Effect of strain along [001] under uniaxial stress on the volume per atom of WMoO5 (I4mm)

To find the strain along [001] under uniaxial stress that gives WMoO5 (I4mm) a volume per atom of 17.619 Å³ (within 0.009 Å³), we ran a series of PET-MAD-S 1.6 calculations in UPET 0.3.1. For this question, the choice is limited to -1, -0.5, 0, +0.5 and +1 %, since those are the only settings at which runs are possible.

Starting at 0 %, we obtain 17.601 Å³. At this point the result is too low. It is known that stretching a crystal usually gives it more volume. Following that, the next run uses +1 %, and the value there is 17.670 Å³. The target is bracketed by 0 % and +1 %. A run at +0.5 %, in between, gives 17.623 Å³. This is acceptably close to the target of 17.619 Å³, so the search is complete.